Which of 13 crystals that contain titanium has a longitudinal speed of sound of 4.9 km/s, within 0.1 km/s? The longitudinal speed of sound is calculated for one candidate at a time with PET-OMat-S in UPET.

The mean nearest-neighbour distance of each candidate is known from earlier calculations and is listed in the following table.

| candidate | mean nearest-neighbour distance (Å) |
|---|---|
| TiCrN (P3m1) | 1.998 |
| TiFe (CsCl type) | 2.558 |
| TiNi2Cu (R3m) | 2.533 |
| TiV3Cr8 (P-4m2) | 2.506 |
| Ti2InW (P4/mmm) | 2.791 |
| Ti3IrSi4 (Pm) | 2.491 |
| Ti2WSiC4 (P3m1) | 1.972 |
| ZrTiNb2Si8 (C222) | 2.571 |
| TiCoRuMo (Pmmm) | 2.643 |
| Ti2AlCu (Pmmm) | 2.615 |
| Ti4Co3IrSb4 (P-43m) | 2.572 |
| TiTa2NbO8 (Cmm2) | 2.002 |
| TiWC (Pna2_1) | 2.105 |

Earlier results for crystals that contain titanium show that those with a larger mean nearest-neighbour distance mostly have a lower longitudinal speed of sound. This tendency guides the choice among the candidates.

1. Starting with Ti3IrSi4, we obtain a longitudinal speed of sound of 6.2 km/s.
2. The result lies above the target. Moving to a larger mean nearest-neighbour distance, we calculate Ti2InW (mean nearest-neighbour distance 2.791 Å) and find 4.9 km/s.

The search thus ends with this crystal, which meets the target within the tolerance.